This section searches 11 crystals of space group P4/nmm for a c-axis Drude plasma energy of 2.0 eV, within 0.2 eV. Calculations are done individually with the unnamed plane-wave code, using r2SCAN. Values of volume per atom for each candidate, from earlier calculations, are listed below.

```
candidate,volume per atom (Å³)
ScTiSi,18.124
RuSiGe,15.137
LaRuC,19.712
ScHfSn,23.331
Nb2Pd,17.006
WSiGe,14.240
Cu2Ag,14.024
TaV,15.749
NiRuGe,13.131
TiVSi,14.255
ScHfSb,22.833
```

For crystals of space group P4/nmm, earlier results indicate that a larger volume per atom mostly goes with a lower c-axis Drude plasma energy. The next candidate is chosen on this basis.

Starting with TiVSi, the result is 2.8 eV. Too high. Moving to a larger volume per atom, the next run is TaV (volume per atom 15.749 Å³), with a result of 6.4 eV. For TaV, the value shifted in the wrong direction. The volume per atom therefore does not determine the result alone, and further candidates are needed. Since the value is above the target, ScHfSn is chosen next for its larger volume per atom of 23.331 Å³. It yields 1.6 eV. The linear estimate is a volume per atom of about 22.699 Å³. Among the candidates not yet calculated, ScHfSb is closest with 22.833 Å³. It gives 2.1 eV. The crystal therefore matches the target, and no further candidates are needed.